Search among crystals of three elements for a crystal with a prescribed effective hole mass

We sought which of 10 crystals of three elements has an effective hole mass of 1.18 mₑ, within 0.06 mₑ, calculating the effective hole mass one candidate at a time with GLLB-SC in GPAW. Prior to these calculations, all structures were relaxed with PBEsol. Table entries below give the minimum direct gap of each candidate as known from earlier calculations.

```
candidate  structure  minimum direct gap (eV)
HfSnS4          Imma                     1.27
GeSnO4        Pmn2_1                     2.92
TiCu4S4        I-42m                     2.90
CaMgO2          R-3m                     8.01
ZnPbS2         P-4m2                     2.51
TiGeO4        Pmn2_1                     3.59
GaBP2          P-4m2                     1.11
GaAl3As4       P-43m                     2.06
HfSnN2          Ima2                     2.72
HfSiO4      I4_1/amd                     8.99
```

Since earlier results for crystals of three elements show that a larger minimum direct gap mostly goes with a larger effective hole mass, the candidates are chosen with this in mind. The first candidate is GeSnO4, with a calculated effective hole mass of 1.77 mₑ. With the result above the target, we turned to GaBP2, whose minimum direct gap of 1.11 eV is smaller, and found 0.26 mₑ. On a linear estimate from the two most recent results, the target corresponds to a minimum direct gap near 2.21 eV. The closest remaining candidate is GaAl3As4, at 2.06 eV. Its result is 0.24 mₑ. For GaAl3As4, the result moved away from the target rather than toward it, indicating that more than the minimum direct gap is at play. As the result is too low, TiCu4S4 was taken next because of its larger minimum direct gap, 2.90 eV, and it gives 1.21 mₑ. This matches the target of 1.18 mₑ within the tolerance, so this crystal is the one in question.